### Search over biaxial strain in the (001) plane for a target volume per atom in Mg3Sc2Al3InO12 (Cm)

Calculations with PBEsol in VASP 6.6.1 were run to find the biaxial strain in the (001) plane that brings the volume per atom of Mg3Sc2Al3InO12 (Cm) to 11.05 Å³, within 0.01 Å³. Only the following settings are available for the runs: 0, +0.5, +1 and +1.5 %.

At +1.5 %, the first run gives 11.10 Å³. So far the value is too high. Since stretching a crystal usually gives it more volume, the next setting lies on the side that corrects this, and +1 % gives 11.04 Å³. That is close enough to 11.05 Å³, so the search stops after two runs. Between the runs, interpolation gives about +1.083 % for exactly 11.05 Å³.